# Which of the crystals of four elements reaches a target Debye temperature

Among 10 crystals of four elements, we look for a Debye temperature of 279.9 K within 6.0 K, computing each candidate with r2SCAN+D3(BJ) in GPAW 26.7.0.

Before the search starts, we list the mean nearest-neighbour distance of each candidate from earlier calculations.

| candidate | mean nearest-neighbour distance (Å) |
|---|---|
| Mg3HgSe2S2 (P3m1) | 2.505 |
| AlGaInSb3 (P3m1) | 2.688 |
| AlGaSbAs (Pmm2) | 2.517 |
| Al3BAs2P2 (P3m1) | 2.249 |
| GaIn3Sb2P2 (Amm2) | 2.559 |
| Na2Ag2TeSe (P4mm) | 2.887 |
| ZnCd2Te2S (P3m1) | 2.616 |
| Li6IBrCl4 (Cmmm) | 2.514 |
| AlGaSbP (Pmm2) | 2.458 |
| Zn3HgSe2S2 (P3m1) | 2.399 |

Among crystals of four elements, a larger mean nearest-neighbour distance has mostly gone together with a lower Debye temperature in earlier results, and the search makes use of this.

The search opens with AlGaSbP. Its Debye temperature is 358.4 K. To lower the result, we pick GaIn3Sb2P2, whose mean nearest-neighbour distance is larger at 2.559 Å. The calculation gives 255.2 K. From a linear estimate through the last two points, the target lies at a mean nearest-neighbour distance of about 2.535 Å. AlGaSbAs, at 2.517 Å, comes closest and returns 321.6 K. We end the search after three runs with no crystal found. Applied to the values obtained, the rule that guides the search requires a mean nearest-neighbour distance between 2.517 Å and 2.559 Å. All untried candidates lie outside this window. The closest value is GaIn3Sb2P2's, 255.2 K.